We search for the share of As replaced by P that brings the transverse speed of sound of In2CdSnAs4 (I-42m) to 2.43 km/s within 0.02 km/s, using PBEsol in VASP. Runs are available at 0, 25, 50, 75 and 100 % and at no other setting.

We start at 100 % and obtain 2.55 km/s.

The opening run at the edge of the range returns a value above the target. That leaves settings on one side only, and 50 % comes next, with a result of 2.30 km/s.

The last two runs define a straight line that hits the target at about 76 %. We calculate at the nearest available setting, 75 %, which gives 2.43 km/s.

The result lies within the tolerance, which ends the search after three runs.